# Finding a crystal with a wanted volume per atom among crystals that contain magnesium

Goal of this workflow: among 16 crystals that contain magnesium, find one whose volume per atom is within 0.8 Å³ of 26.8 Å³. The candidates are calculated one at a time in GPAW at the PBEsol level.

Each candidate's mean atomic mass is available from the outset and is listed below.

| candidate | structure | mean atomic mass (u) |
|---|---|---|
| MgGeSb2 | R-3m | 85 |
| Sr2MgB2S6 | C2/m | 38 |
| LuMg3 | Cu3Au type | 62 |
| MgF2 | rutile | 21 |
| Mg5HgS6 | P3m1 | 43 |
| Mg2ZnHgTe4 | Cm | 103 |
| Mg2HfTiO6 | P4mm | 37 |
| MgZnHg2Te4 | Pmm2 | 125 |
| MgScGe2 | Amm2 | 54 |
| CaMg2Bi2 | P-3m1 | 101 |
| Mg2ZnCdTe4 | P-4m2 | 92 |
| SrMgTi2O6 | P4mm | 30 |
| MgSO | R3m | 24 |
| SrMgF4 | P4/mmm | 31 |
| RbMgInP2 | P-4m2 | 57 |
| MgGeO2 | Pm | 32 |

For crystals that contain magnesium, earlier calculations suggest that mean atomic mass and volume per atom tend to rise together. The choice of the next candidate follows this trend.

1. First up is SrMgTi2O6. The calculation gives a volume per atom of 12.1 Å³.
2. The result is below the target. Next is Mg2ZnCdTe4, whose mean atomic mass is higher at 92 u, and it comes out at 32.0 Å³.
3. A straight line through the last two results puts the target at a mean atomic mass of about 76 u. Of the candidates left, MgGeSb2 comes nearest with 85 u, and it gives 24.3 Å³.

Summary of the search: the results so far, together with the rule that steered it, place the wanted mean atomic mass between 85 u and 92 u. None of the candidates left untried falls within those bounds, so the search ends with no match. The closest value came from MgGeSb2, at 24.3 Å³.